Tuning the mean nearest-neighbour distance of TaTe2 (C2/m) by strain along [100] under uniaxial stress

Which strain along [100] under uniaxial stress brings the mean nearest-neighbour distance of TaTe2 (C2/m) to 2.7392 Å, within 0.0004 Å? PBE+D3(BJ) calculations in VASP are made at several settings to find out. The available settings are limited to -4.5, -3, -1.5 and 0 %.

A first calculation at −4.5 % yields 2.7302 Å.
So far the value was too low. The next setting, −3 %, lies on the side indicated by the fact that stretching a crystal usually moves its atoms apart. Its result was 2.7335 Å.
A linear estimate points to roughly −0.4 %, so the next run is at the nearest setting, 0 %. It gives 2.7390 Å.
The target of 2.7392 Å is met within the tolerance, and the search is complete.